## Finding the strain along [1-100] under uniaxial stress that gives KYAg10 (P6/mmm) a chosen density

The task is to find the strain along [1-100] under uniaxial stress at which KYAg10 (P6/mmm) has a density of 8.31 g/cm³, within 0.01 g/cm³, using PET-OMAD-S in UPET 0.3.1. The choice is limited to -1.6, -0.8, 0, +0.8 and +1.6 %, since runs are possible only there.

The first result, at 0 %, is 8.27 g/cm³. -0.8 % comes next and gives 8.29 g/cm³. It was chosen because the value so far is too low and stretching a crystal usually lowers its density. The last two runs, joined by a straight line, point to about -1.60 %. At -1.6 %, the nearest available setting, the value is 8.32 g/cm³. This meets the target of 8.31 g/cm³ within the tolerance after three runs.

The following table gives every run in the sequence in which it was carried out.

| strain (%) | density (g/cm³) |
|---|---|
| 0 | 8.27 |
| -0.8 | 8.29 |
| -1.6 | 8.32 |